A search over pressure for a target elastic constant C11 in RbCl (rock salt)

For RbCl (rock salt), we look for the pressure that gives an elastic constant C11 of 50.7 GPa, accepting a deviation of 1.0 GPa. The runs are done with UPET at the PET-OMAD-S level. In this protocol, the allowed settings are fixed to 0, 0.5, 1 and 2 GPa. Intermediate settings cannot be run.

We begin with 0 GPa, which yields 37.9 GPa. We started at the edge of the range of settings, and the value obtained there falls short of the target. This leaves only one side open. The second step therefore takes 1 GPa, and the calculation returns 50.7 GPa. With this, the target of 50.7 GPa is met within the tolerance, and the search stops.